### Volume per atom of ZrHfN2 (C2/m) as a function of biaxial strain in the (001) plane

The task: find the biaxial strain in the (001) plane at which the volume per atom of ZrHfN2 (C2/m) comes to 11.710 Å³, within 0.010 Å³. The runs use r2SCAN in VASP 6.6.1. For this search, the available settings are -1, -0.5, 0, +0.5 and +1 %. Values in between cannot be calculated.

We start at -1 %. The result is 11.644 Å³. Our value is too low. Because stretching a crystal usually gives it more volume, the search moves toward -0.5 %. That run gives 11.715 Å³. Close enough. The target of 11.710 Å³ is reached, and the search ends after two runs. Interpolating between the runs, the value would be exactly 11.710 Å³ near -0.535 %.